The objective is to find, among 11 crystals of space group P-6m2 that contain sulfur, a crystal whose density of states near the Fermi level is 0.9 states/eV per atom within 0.1 states/eV per atom. Each candidate is calculated separately with r2SCAN+D3(BJ) in VASP. The following table summarises the mean nearest-neighbour distance of the candidates, taken from earlier calculations.

| candidate | mean nearest-neighbour distance (Å) |
|---|---|
| NbTeS | 2.6393 |
| NbReTe2S2 | 2.5952 |
| ZrReTe2S2 | 2.6634 |
| ReWTe2S2 | 2.5562 |
| TaMoTe2S2 | 2.5962 |
| TiTaTe2S2 | 2.6215 |
| TaWSe2S2 | 2.4979 |
| TiMoS4 | 2.4127 |
| TaReTe2S2 | 2.5845 |
| VReTe2S2 | 2.5366 |
| TaSnS4 | 2.5305 |

Earlier results for crystals of space group P-6m2 that contain sulfur show that those with a larger mean nearest-neighbour distance mostly have a higher density of states near the Fermi level. This guides the choice of the next candidate. The first candidate is TiTaTe2S2, whose density of states near the Fermi level comes out as 0.7 states/eV per atom. With the result too low, a candidate with a larger mean nearest-neighbour distance is selected, namely ZrReTe2S2 at 2.6634 Å. It yields 0.9 states/eV per atom. This is the crystal that was sought, and the search ends.